This section describes a search among 9 crystals that contain cadmium for one whose electronic permittivity equals 6.337, within 0.070. Each candidate is calculated individually with AK13 in VASP 6.6.1. The atomic positions and cell parameters were fixed at the result of a preceding relaxation with r2SCAN. For all candidates, the band gap has already been calculated. The values are collected below.

| candidate | band gap (eV) |
|---|---|
| CdCuAgSiS4 (I-4) | 1.969 |
| CdSiO3 (R-3) | 3.561 |
| Ca2CdO3 (P-3m1) | 3.627 |
| CdCN2 (R-3m) | 3.005 |
| CdSnO3 (R-3) | 2.384 |
| CdCu2SiSeS3 (Cm) | 1.814 |
| LiCdAgSiS4 (I-4) | 3.087 |
| NaCdAgSiS4 (I-4) | 3.018 |
| HfCdO3 (R-3) | 4.347 |

Among crystals that contain cadmium, a larger band gap has mostly been found together with a lower electronic permittivity in earlier results, and the search is directed accordingly. For LiCdAgSiS4, the first crystal considered, the calculation gives 4.407. The value lies below the target. The search therefore moves to CdCuAgSiS4, whose band gap of 1.969 eV is smaller, and obtains 5.598. This is too low, so a crystal with a smaller band gap is chosen next: CdCu2SiSeS3, with a band gap of 1.814 eV. It gives 6.328. This crystal is therefore the one sought, and the search ends after three runs.